At which biaxial strain in the (0001) plane does the mean nearest-neighbour distance of GaAuTeSe (R3m) reach 2.5465 Å, within 0.0005 Å? I answer this with SevenNet-0 calculations in SevenNet. For this exercise, runs are possible at -0.5, 0, +0.5 and +1 % only.

I begin with +1 %, which yields 2.5500 Å. The current result is too high. I use the fact that stretching a crystal usually moves its atoms apart to choose the side, and run 0 %. The result is 2.5433 Å. The linear estimate from the last two runs is about +0.48 %. I use +0.5 %, the nearest available setting, which gives 2.5466 Å. The result lies within the tolerance, so I am done after three runs.